Calculations with PBEsol in the unnamed plane-wave code, made for one candidate at a time, are to find which of 10 films that contain aluminium has a minimum direct gap of 0.474 eV, within 0.060 eV. Previous calculations provide the mean nearest-neighbour distance for all candidates.

```
candidate          crystal structure    film  mean nearest-neighbour distance (Å)
Sc3AlN4(010)                    C2/m   7.7 Å                                 2.03
Al2Ga3InSb6(010)                  Cm  19.7 Å                                 2.66
ZnAl4As4Se(11-20)                R3m   4.0 Å                                 2.38
AlGa4P5(11-20)                   R3m   5.8 Å                                 2.34
AlIn2P3(11-20)                  P3m1   6.1 Å                                 2.43
AlGa2BAs4(11-20)                P3m1   9.6 Å                                 2.28
AlGaInAs3(10-10)              P6_3mc   7.1 Å                                 2.46
AlAgO2(10-10)               P6_3/mmc  10.0 Å                                 1.93
Al2GaInSbAs3(010)                 Cm  10.4 Å                                 2.49
AlBiO3(11-20)                    R3c   8.0 Å                                 1.92
```

Previous results for films that contain aluminium show mean nearest-neighbour distance and minimum direct gap mostly moving in opposite directions, those with a larger mean nearest-neighbour distance having a smaller minimum direct gap. This guides the selection.

The search starts with Al2GaInSbAs3(010), which gives 1.022 eV. Since the value is too high, Al2Ga3InSb6(010) is chosen next for its larger mean nearest-neighbour distance of 2.66 Å. It yields 0.479 eV. The result agrees with 0.474 eV within the tolerance, which identifies this crystal as the one sought.